Which of 11 crystals of space group Cm has a density of 4.94 g/cm³, within 0.20 g/cm³? The density is calculated with SevenNet-0 in SevenNet 0.13.0, one candidate at a time.

Before starting, the mean atomic mass of each crystal is available, as follows.

```
candidate        mean atomic mass (u)
In3SbAsP                           95
MgSnBi2O6                          66
HfGeSn2O8                          51
Mg3Zn3Cd2O8                        39
In4Ni5Cu2Ag2Pd3                    88
CaMg2CdS4                          41
ZnGaAgSe3                          80
ZrHfTi2Si8                         49
Ba3HfAl2O8                         55
Y3ScZrHfO10                        46
Al2GaInAsP3                        51
```

In earlier results for crystals of space group Cm, a higher density was mostly found together with a higher mean atomic mass. This steers the choice. First candidate: MgSnBi2O6, density 7.65 g/cm³. Result above target. Next candidate Mg3Zn3Cd2O8, whose mean atomic mass of 39 u is lower. It gives 4.81 g/cm³. This crystal meets the target of 4.94 g/cm³. Search ended after two runs.